**A search among crystals that contain lanthanum for a specified shear modulus**

Which of 10 crystals that contain lanthanum has a shear modulus of 16.05 GPa, within 2.00 GPa? The shear modulus is calculated for one candidate at a time with SevenNet-l3i5 in SevenNet.

The mean nearest-neighbour distance of each candidate is known from earlier calculations and is listed below.

\begin{tabular}{lrr}
\hline
candidate & structure & mean nearest-neighbour distance (Å) \\
\hline
LaAuPb & P6\_3mc & 3.015 \\
LaTi2BiO6 & P4/mmm & 2.129 \\
RbLaZr2S6 & P4/mmm & 2.697 \\
LaDyNi2C4 & Amm2 & 1.852 \\
LaLuAl2O6 & P4/mmm & 2.022 \\
La3AlO6 & R32 & 2.148 \\
La2SeSO & Pmn2\_1 & 2.611 \\
LaZn2Pt3 & Cmmm & 2.733 \\
RbLaZr2O6 & P4/mmm & 2.259 \\
La4B2O5 & C2/m & 1.902 \\
\hline
\end{tabular}

Earlier results for crystals that contain lanthanum show that those with a larger mean nearest-neighbour distance mostly have a lower shear modulus. This relation guides the choice of the next candidate.

The search starts with La2SeSO, and the result is 21.56 GPa. Since the value exceeds the target, the next candidate has a larger mean nearest-neighbour distance. This is RbLaZr2S6 (2.697 Å), which yields 30.37 GPa. The result for RbLaZr2S6 moved away from the target, contrary to the rule of thumb, so mean nearest-neighbour distance is not all that matters. The search continues. Being too high, the last result points to a larger mean nearest-neighbour distance. LaAuPb, with 3.015 Å, is calculated next and gives 17.29 GPa. This candidate satisfies the target within the tolerance, which completes the search after three runs.